The search concerns LuNbO4 (P-4m2) and asks which pressure brings its density to 8.67 g/cm³, within 0.03 g/cm³. The answer is obtained from r2SCAN calculations in VASP 6.6.1. Calculations are available only at 0, 4, 8, 12 and 16 GPa.

The search begins at 0 GPa, where the result is 8.19 g/cm³. Because pressure raises the density, a value that is too low points to 8 GPa as the next setting. This run gives 8.52 g/cm³.

On a linear estimate from the last two points, the target would be met at about 11.6 GPa. A run at 12 GPa, the nearest setting available, gives 8.66 g/cm³. With 8.66 g/cm³ at 12 GPa, the target is met. In total, three runs were needed.